Selection of a crystal with a specified lattice parameter a from crystals of space group P3m1 that contain phosphorus

The question addressed was which of 8 crystals of space group P3m1 that contain phosphorus attains a lattice parameter a of 4.1583 Å, within 0.0100 Å. The lattice parameter a was calculated successively for single candidates, using MS2 with GPAW.

The following table lists the candidates together with their known mean atomic mass.

```
candidate  mean atomic mass (u)
In3As2P                    87.5
AlGa2AsP2                  50.5
In3AsP2                    80.2
GaInP2                     61.6
Ga3AsP2                    57.7
AlSiP                      28.7
LaAlAsP                    67.9
Al3As2P                    43.6
```

In earlier results for crystals of space group P3m1 that contain phosphorus, candidates with a higher mean atomic mass mostly showed a larger lattice parameter a as well. The search is directed accordingly. A first calculation for AlGa2AsP2 gave 3.9236 Å. Since the last result was too low, a candidate with a higher mean atomic mass was taken. For In3AsP2 (80.2 u), 4.2148 Å was obtained. Drawing a straight line through the previous two results pointed to a mean atomic mass of about 74.4 u. Among those left, LaAlAsP (67.9 u) was closest. Its result was 4.1562 Å. This crystal is therefore the one that was sought, and the search is ended.